At which biaxial strain in the (010) plane does the in-plane stress of Zn2CdTe2Se (Cm) reach 0.9 GPa, within 0.2 GPa? This was determined with PET-OMat-S calculations in UPET. Runs are restricted to -2.4, -1.2, +1.2 and +2.4 %.

A value of -2.0 GPa is obtained in the first run, at -2.4 %. It is known that more stretching needs more tensile stress. With the current value too low, -1.2 % is chosen next and yields -1.0 GPa.

The linear estimate based on the last two runs is about +1.1 %. Running at the nearest available setting, +1.2 %, yields 1.0 GPa. Since this is within the tolerance, no further runs are needed, and the search is complete after three runs.